We search for the biaxial strain in the (0001) plane that brings the volume per atom of K2NaCl3 (P-3m1) to 28.57 Å³, with a tolerance of 0.05 Å³. Each run uses PBE in GPAW 26.7.0. Only the settings -1.5, -0.75, 0, +0.75 and +1.5 % are available for runs.

We start at 0 % and obtain 28.81 Å³. It is known that stretching a crystal usually gives it more volume. The value so far is too high, so the next run uses −1.5 %, with a result of 28.31 Å³. The linear estimate from the last two runs is about −0.72 %. We use the closest setting, −0.75 %, and get 28.56 Å³. This falls within the tolerance. The search is complete after three runs.

The table gives each of these runs in the order in which they were carried out.

```json
[
  {"strain (%)": 0, "volume per atom (Å³)": 28.81},
  {"strain (%)": -1.5, "volume per atom (Å³)": 28.31},
  {"strain (%)": -0.75, "volume per atom (Å³)": 28.56}
]
```